At what biaxial strain in the (100) plane does the mean nearest-neighbour distance of AlGa2InSb4 (P-4m2) come to 2.6714 Å, within a tolerance of 0.0010 Å? Calculations with AM05 in SIESTA are used to find out. Calculations for this entry are available only at -1.5, -1, -0.5 and 0 %.

A first calculation at 0 % returns 2.6952 Å. So far the result is too high. It is known that stretching a crystal usually moves its atoms apart, so -1 % is the natural next step, and it gives 2.6798 Å.

A linear estimate from the last two results puts the target near -1.55 %, so the next run is at -1.5 %, the closest setting available, and gives 2.6719 Å. The value is close enough to the target of 2.6714 Å, which ends the search after three runs.